At which strain along [001] under uniaxial stress does the transverse strain of ZrGeTe (P4/nmm) reach 0.6 %, within 0.1 %? This was determined by PET-OMat-S+D3(BJ) calculations in UPET. Only the following settings can be computed: -2.4, -1.2, +1.2 and +2.4 %.

Starting at +1.2 %, the calculation returns -0.3 %. So far the value is too low. It is known that a crystal that is stretched in one direction usually shrinks across it. The search therefore continues with -1.2 %, and the result is 0.3 %.

A straight line through the last two runs reaches the target at about -2.4 %. The nearest available setting, -2.4 %, gives 0.6 %. As this lies within the tolerance around the target value, 0.6 %, the search stops here after three runs.